Goal: the strain along [110] under uniaxial stress where InAs (zinc blende)'s volume per atom comes to 27.41 Å³, within 0.01 Å³. Calculations are done with LDA in VASP 6.6.1. We can run the calculation at -2.25, -1.5, -0.75 and 0 % only.

Start at 0 %. The result is 27.48 Å³.

So far the value is too high. Since stretching a crystal usually gives it more volume, we move to -0.75 %. The result is 27.41 Å³. The result is close enough to 27.41 Å³. The search ends after two runs.